We searched among 10 crystals that contain scandium for one with an effective electron mass of 0.483 mₑ, within 0.070 mₑ, calculating the effective electron mass with r2SCAN+rVV10 in VASP for one candidate at a time. The crystal structures used in these calculations had been relaxed beforehand with r2SCAN. For each candidate, the minimum direct gap obtained in earlier calculations is given in the table below.

```
candidate           minimum direct gap (eV)
ScInO3 (R32)                          3.707
ScAlO3 (R32)                          5.041
ScTaSiGeO8 (I-4m2)                    4.588
ScGaO3 (R32)                          4.562
ScAlIn2N4 (I-4m2)                     1.657
YSc6InN8 (C2/m)                       0.778
La2ScAlO6 (P4/mmm)                    3.388
ScInN2 (P3m1)                         1.141
Sc3AlInN5 (Cm)                        1.805
YScIn2N4 (I-4m2)                      1.686
```

Earlier results for crystals that contain scandium show that those with a larger minimum direct gap mostly also have a larger effective electron mass, and this trend guided the choice among the candidates. For the first candidate, ScInO3, we obtain an effective electron mass of 0.364 mₑ. As the value lies below the target, the search continued with ScGaO3, which has a larger minimum direct gap of 4.562 eV and gives 0.472 mₑ. With agreement within the tolerance, this crystal is the one sought, found after two runs.